### Searching over the share of Al replaced by Ga for a wanted heat capacity at 300 K in Al2O3 (R-3c)

The target for Al2O3 (R-3c) is a heat capacity at 300 K of 18.56 J/(K·mol of atoms), within 0.10 J/(K·mol of atoms). The setting to find is the share of Al replaced by Ga, and r2SCAN calculations in VASP are used for it. The choice is limited to 0, 25, 50, 75 and 100 %. Settings in between can't be run.

A first run at 0 % comes out at 15.70 J/(K·mol of atoms). Too low on the first run, at the edge of the range. Only one direction is left to search. With 50 %, the result is 17.18 J/(K·mol of atoms). A straight line through the last two runs reaches the target at about 97 %. The nearest available setting is 100 %, which gives 18.57 J/(K·mol of atoms). This meets the target, and we stop.

For reference, the full set of runs in the order they were done:

```
share replaced (%),isobaric heat capacity at 300 K (J/(K·mol of atoms))
0,15.70
50,17.18
100,18.57
```